Target lattice parameter a for WMoTe4 (P-6m2), varying the pressure

This search looks for the pressure that brings the lattice parameter a of WMoTe4 (P-6m2) to 3.448 Å, within 0.004 Å, using rev-vdW-DF2 in VASP 6.6.1. The settings open to us are limited to 0, 1.5, 3, 4.5 and 6 GPa.

Run one is at 0 GPa and gives 3.535 Å.

Current result too high, and pressure usually shortens the lattice parameters, so the search moves to 1.5 GPa. Result: 3.510 Å.

The last step went the right way but not far enough, so the next run is at 3 GPa, further on. It gives 3.488 Å.

Following a straight line through the last two runs, about 5.7 GPa should hit the target. At 6 GPa, the nearest setting available, the result is 3.448 Å.

Target reached within the tolerance after four runs, so no further runs are needed.